# Locating the biaxial strain in the (100) plane at which Fe4Ni2PdPt (Pmm2) attains a given density of states near the Fermi level

Calculations with PBEsol in VASP 6.6.1 are used to locate the biaxial strain in the (100) plane at which the density of states near the Fermi level of Fe4Ni2PdPt (Pmm2) reaches 0.79 states/eV per atom to within 0.01 states/eV per atom. Runs are limited to -4.5, -3, -1.5 and 0 %, and no intermediate settings are available.

At 0 %, the starting point, the result is 0.77 states/eV per atom.

At the extreme setting used first, the value was too low. Settings on one side are therefore the only ones left, and -1.5 % was tried next. It gave 0.79 states/eV per atom. With this, the target of 0.79 states/eV per atom is met within the tolerance, and the search stops here.